Finding the strain along [100] under uniaxial stress that gives ZrTi3Si8 (Amm2) a chosen uniaxial stress

The task here is to find the strain along [100] under uniaxial stress that brings the uniaxial stress of ZrTi3Si8 (Amm2) to −1.55 GPa, with a tolerance of 0.30 GPa. The answer comes from calculations with PET-MAD-S 1.6 using UPET. Calculations are available only at the following settings: -1.5, -0.75, +0.75 and +1.5 %.

The search begins at +1.5 %, where the result is 3.23 GPa. The value so far is too high. Since more stretching needs more tensile stress, the next setting should lie on the side this indicates, so we try +0.75 %. It gives 1.62 GPa. If we draw a straight line through the last two results, it meets the target near −0.73 %. We run at −0.75 %, the closest setting available, and obtain −1.68 GPa. With this, the target of −1.55 GPa is met within the tolerance, and the search is complete.